# The density of W3MoSi7Ge (Cm) as a function of biaxial strain in the (001) plane

At which biaxial strain in the (001) plane does the density of W3MoSi7Ge (Cm) reach 8.99 g/cm³, within 0.03 g/cm³? We answer this with r2SCAN calculations in VASP 6.6.1. The choice of settings is limited to -1.2, 0, +1.2 and +2.4 %.

The search begins at 0 %, with a result of 9.31 g/cm³.

The value so far is too high. Since stretching a crystal usually lowers its density, the next run uses +1.2 %. It gives 9.14 g/cm³.

A straight line through the last two runs reaches the target at about +2.3 %. The nearest available setting is +2.4 %, which gives 8.97 g/cm³.

This falls within the tolerance. The search is complete after three runs.